This search looks among 9 crystals of space group Pmm2 for one whose density of states near the Fermi level equals 0.28 states/eV per atom, within 0.01 states/eV per atom. Candidates are calculated one after the other with PBE+D3(BJ) in GPAW. The crystal structures used here were relaxed beforehand with PBEsol. The search is guided by the mean atomic mass, which is known for each candidate and listed here.

| candidate | mean atomic mass (u) |
|---|---|
| AlGaSbN | 58.12 |
| Ag3Sb | 111.34 |
| Cd3Cu5 | 81.87 |
| Mg5Cd3 | 57.34 |
| Zn5Cd3 | 83.02 |
| In2Cu3Ag3 | 92.99 |
| InAg3 | 109.61 |
| Ga5Cd3 | 85.73 |
| InBSbP | 69.59 |

Among crystals of space group Pmm2, a higher mean atomic mass has mostly gone with a lower density of states near the Fermi level in earlier results. This trend guides the choice of candidates.

The first crystal to be calculated is Ga5Cd3, and the result is 0.35 states/eV per atom.

The result is above the target. The search therefore moves to a crystal with a higher mean atomic mass, InAg3 (109.61 u), which gives 0.29 states/eV per atom.

The search is complete after two runs, because this crystal matches the target within the tolerance.